We next determine the share of B replaced by Al that gives BAs (zinc blende) a lattice parameter a of 4.81 Å, within 0.04 Å, through a series of r2SCAN calculations in GPAW. Runs are available at 0, 25, 75 and 100 % and at no other settings.

The first run, at 100 %, gives 5.68 Å.

Because the first run was already at a limit of the range and came out too high, the remaining choices all fall on one side. 25 % was next in line and produced 5.04 Å.

The direction was right, but the step was too small. A run at 0 % gives 4.79 Å.

The result falls within the tolerance, so this setting is the one we keep.